Aim: find the strain along [010] under uniaxial stress at which NiPt7Si7Ge (Pm) has a density of 11.623 g/cm³, within 0.007 g/cm³. The runs use PBE in VASP. Only -2.4, -1.2, 0, +1.2 and +2.4 % are on offer as run settings.

First run at +1.2 %: 11.528 g/cm³. Current result too low. Physically, stretching a crystal usually lowers its density. That points towards −1.2 %, which returns 11.607 g/cm³. The change was in the right direction but too small, so −2.4 %, further along, is tried next. It gives 11.644 g/cm³. No setting hits the target. −2.4 % and −1.2 % are neighbours and 11.623 g/cm³ lies between their results, but neither is within the tolerance. Closest is −1.2 % at 11.607 g/cm³. A straight line between the two reaches 11.623 g/cm³ at about −1.7 %.

The runs above are tabulated here in the sequence they were done.

| strain (%) | density (g/cm³) |
|---|---|
| 1.2 | 11.528 |
| −1.2 | 11.607 |
| −2.4 | 11.644 |